At what biaxial strain in the (100) plane does the basal-plane lattice thermal conductivity at 300 K of BPO4 (I-4) reach 44.50 W/(m K), to within 0.60 W/(m K)? We answer this with calculations using PBEsol in Quantum ESPRESSO 7.5. The set of available settings is limited to -1.5, 0, +1.5 and +3 %.

At 0 %, the first calculation gives 49.70 W/(m K). The value is too high. A second run, at -1.5 %, is needed to see which direction helps, and it gives 51.20 W/(m K). Moving this way made things worse, so the next run is at +1.5 %, on the opposite side. It gives 44.34 W/(m K). That is within the tolerance, so the search finishes after three runs.

Below is a summary of all the runs, kept in the order in which they were made.

```
strain (%)  basal-plane lattice thermal conductivity at 300 K (W/(m K))
0                                                                 49.70
-1.5                                                              51.20
1.5                                                               44.34
```